The task is to find the biaxial strain in the (100) plane at which MoP2 (Cmc2_1) has a minimum optical phonon frequency of 202.33 cm⁻¹, within 0.50 cm⁻¹. The runs use PET-MAD-S 1.6 in UPET. Runs can be done only at -2, -1, 0, +1 and +2 %.

Run one is made at 0 % and gives 198.62 cm⁻¹. The result lies below the target. To find the direction, a second run is made at -2 %: 203.69 cm⁻¹.

From the last two runs, a linear estimate gives about -1.5 %. Of the settings available, -1 % is nearest: 201.17 cm⁻¹. Neither -2 % nor -1 % gives a result within the tolerance, although the target of 202.33 cm⁻¹ lies between them and no setting exists in between. The nearer one is -1 %, which gives 201.17 cm⁻¹. Interpolating linearly, the target would be reached at about -1.5 %.